Calculations with UPET, using PET-OMat-S, are performed candidate by candidate in order to find which of 11 crystals that contain nickel has a maximum zone-centre phonon frequency without LO shift of 212.77 cm⁻¹, within 6.00 cm⁻¹.

For each candidate the mean nearest-neighbour distance has been computed before, and the results are set out here.

```
candidate     structure  mean nearest-neighbour distance (Å)
FeNiPtMo           P4mm                                2.599
CoNiPd             I4mm                                2.508
CoNiCu             Fmm2                                2.417
Ni2Cu3Au4Sn3       P3m1                                2.619
ZrHfNiP          P2_1/m                                2.494
NiCuRhRu          F-43m                                2.561
In3Co3Ni2Pd4       P3m1                                2.601
Co2NiPt4Ir       P4/mmm                                2.645
NiWSi4             C2/m                                2.368
Al2CoNi          I4/mmm                                2.468
InCo3NiCu3        P-6m2                                2.517
```

Earlier results for crystals that contain nickel show that those with a larger mean nearest-neighbour distance mostly have a lower maximum zone-centre phonon frequency without LO shift, and this guides the choice of candidate.

1. Starting with FeNiPtMo, one obtains a maximum zone-centre phonon frequency without LO shift of 243.54 cm⁻¹.
2. This is too high, so a crystal with a larger mean nearest-neighbour distance is taken next: Co2NiPt4Ir, whose mean nearest-neighbour distance is 2.645 Å. It gives 186.38 cm⁻¹.
3. Joining the last two results by a straight line suggests a mean nearest-neighbour distance near 2.624 Å. Among those left, Ni2Cu3Au4Sn3 (2.619 Å) is the nearest and gives 205.35 cm⁻¹.
4. Of the candidates not yet calculated, In3Co3Ni2Pd4, with a mean nearest-neighbour distance of 2.601 Å, lies nearest to the linear estimate of 2.609 Å. It gives 211.83 cm⁻¹.

This is the crystal that was sought, and the search ends after four runs.